### Search over biaxial strain in the (110) plane for a target density in ZnIn4CdO8 (F-43m)

At which biaxial strain in the (110) plane does the density of ZnIn4CdO8 (F-43m) reach 6.788 g/cm³, within 0.010 g/cm³? Calculations with PBEsol in Quantum ESPRESSO answer this. At settings other than -1, 0, +1 and +2 %, no runs can be done.

With 0 % as the starting point, the value is 6.856 g/cm³. The value so far is too high. Since stretching a crystal usually lowers its density, the next run moves to +1 %, which gives 6.782 g/cm³. This falls within the tolerance, so the search for 6.788 g/cm³ ends with two runs.